We searched for the strain along [001] under uniaxial stress at which the band gap of Zn2Cd3Se2S3 (Cm) equals 0.84 eV to within 0.01 eV. All runs used optB88-vdW as implemented in CP2K 2026.2. The geometries come from an earlier relaxation with r2SCAN. No setting other than 0, +0.75, +1.5 and +2.25 % is accessible to the calculations.

At 0 %, the first calculation gave 0.94 eV. The search began at an extreme setting. That run gave a value above the target. All remaining candidates therefore lie on one side. The next run, at +0.75 %, gives 0.91 eV. The last two runs define a straight line that meets the target at roughly +2.50 %. The nearest setting we could use was +2.25 %, and it gave 0.84 eV. This lies within the tolerance of the target value. No further runs are needed.